Calculations with PBE, run in GPAW, are used to locate the share of O replaced by F at which the maximum gap near the Fermi level of TiSiO4 (Cmmm) comes to 1.141 eV, with a tolerance of 0.050 eV. Calculations are available at 0, 6.25, 12.5 and 25 % and at no other settings.

At 25 %, the starting point, the result is 2.180 eV. The first run was placed at one end of the range of settings, and its result came out too high. Only settings on one side are left to try, so the search moves to 6.25 %, which gives 1.354 eV. A linear estimate from the last two results puts the target near 1.4 %. The closest setting that can be used is 0 %, where the result is 1.116 eV. That is close enough to the target of 1.141 eV, so no further run is needed.